### Search over biaxial strain in the (0001) plane for a given mean nearest-neighbour distance of HfTa2C3 (P-3m1)

The aim is to find the biaxial strain in the (0001) plane at which the mean nearest-neighbour distance of HfTa2C3 (P-3m1) reaches 2.219 Å, within 0.002 Å. This is determined from PBE calculations in VASP 6.6.1. The available settings are limited to -3.6, -2.4, -1.2 and 0 %.

Starting at -2.4 %, the result is 2.231 Å. The value so far is too high. Since stretching a crystal usually moves its atoms apart, the next setting is -3.6 %, which gives 2.219 Å. This run is within the tolerance. No further settings are tried.